This search seeks the biaxial strain in the (100) plane for which TiMoSi2 (Pmc2_1) has a volume per atom of 14.732 Å³, with a tolerance of 0.010 Å³. Each run is a PBE calculation performed in GPAW. Calculations are available only at the following settings: 0, +0.75, +1.5 and +2.25 %.

The first run, at 0 %, gives 14.540 Å³. The result up to this point is too low. Given that stretching a crystal usually gives it more volume, the setting +0.75 % is examined next. It gives 14.626 Å³. The last two results, joined by a straight line, point to about +1.67 %. Calculation at the nearest available setting, +1.5 %, returns 14.694 Å³. Drawing a straight line through the two most recent points, one expects the target at roughly +1.92 %. The run at +2.25 %, the nearest available setting, gives 14.731 Å³. The result lies within the tolerance, so the search is concluded.